To determine which of 15 crystals of space group P6_3/mmc that contain oxygen has a volume per atom of 18.6 Å³ (tolerance 0.4 Å³), successive SevenNet-l3i5 calculations were performed in SevenNet, one candidate at a time. For each candidate the mean atomic mass is already available, and the values are listed below.

```
candidate,mean atomic mass (u)
LiSmO2,47.32
LaAgO2,69.69
Zn4GaInO7,42.93
Zn2Ga2O5,38.91
Zn2In2O5,48.93
Zn4Ga2O7,39.46
GaInCu2O5,43.51
YGaO3,41.33
Ba3SrNb2O9,55.29
BaZrO3,55.31
LiNbO2,32.96
Zn2Al2O5,29.41
YCuO2,46.11
NaSmO2,51.34
Cs3IO,108.33
```

For crystals of space group P6_3/mmc that contain oxygen, previous calculations indicate that those with a higher mean atomic mass mostly also have a larger volume per atom, and the next candidate was chosen on this basis. The search started with YCuO2, yielding 15.7 Å³. To raise the value, a candidate with a higher mean atomic mass was selected. NaSmO2, with 51.34 u, gave 18.6 Å³. As the value lies within the tolerance, this is the crystal sought, found after two runs.